A screen of crystals of two elements for a target minimum direct gap

Our target is a minimum direct gap of 3.619 eV, within 0.200 eV, among 10 crystals of two elements. Candidates are calculated one at a time with AM05 in VASP 6.6.1. For reference, the table below lists the volume per atom of each candidate, taken from earlier calculations.

```
candidate    structure  volume per atom (Å³)
ZrO2          fluorite                10.844
IrSb3             Im-3                24.879
WO3             P4/nmm                13.979
BeTe       zinc blende                22.222
TiC        zinc blende                12.847
SiGe7             Pmm2                22.757
CaF2          fluorite                13.455
HfC        zinc blende                15.542
SiO2          P4_12_12                15.455
ZrC        zinc blende                16.062
```

Among crystals of two elements, a larger volume per atom has mostly gone together with a smaller minimum direct gap in earlier results. This trend guides which candidate we try next.

We begin with WO3, whose minimum direct gap comes out at 0.444 eV. Since the value is too low, the next candidate should have a smaller volume per atom. We chose TiC, with 12.847 Å³, and found 0.359 eV. TiC does not follow the rule of thumb: its result lies further from the target, so the volume per atom is not the whole story. The search continues. To bring the result up, we pick a crystal with a smaller volume per atom, namely ZrO2 (10.844 Å³), and obtain 3.790 eV. The result falls within the tolerance, so this is the crystal the search was after.